The aim was to identify the biaxial strain in the (100) plane at which Ni3PdSi2Ge2 (Pm) has a mean nearest-neighbour distance of 2.350 Å, within 0.001 Å. To this end, PBE+rVV10L calculations were carried out with VASP 6.6.1. Runs can be performed only at the settings 0, +0.8, +1.6 and +2.4 %, and no intermediate values are accessible.

A value of 2.345 Å resulted from the initial run at 0 %. The value obtained so far was too low. Since stretching a crystal usually moves its atoms apart, the search moved to +1.6 %, which gave 2.355 Å. From a straight line through the two most recent points, the target is expected at about +0.80 %. The run at +0.8 %, the nearest available setting, yielded 2.350 Å. The target of 2.350 Å is thus met within the tolerance, and the search was concluded after three runs.

For reference, the runs discussed above are tabulated below in the order in which they were made.

```
strain (%)  mean nearest-neighbour distance (Å)
0                                         2.345
1.6                                       2.355
0.8                                       2.350
```